Strain along [001] under uniaxial stress as a means of setting the volume per atom of TiWO4 (Cmmm)

The aim is to determine the strain along [001] under uniaxial stress for which TiWO4 (Cmmm) attains a volume per atom of 11.051 Å³, within a tolerance of 0.004 Å³. The calculations are carried out in CP2K with PBE. Calculations are available only at the following settings: 0, +0.75, +1.5 and +2.25 %.

At 0 %, the initial calculation yields 11.018 Å³.

So far the result is too low. It is known that stretching a crystal usually gives it more volume. The search therefore moves to +0.75 %, which yields 11.049 Å³. The result is within the tolerance, so no further run is needed. In total, two runs were made.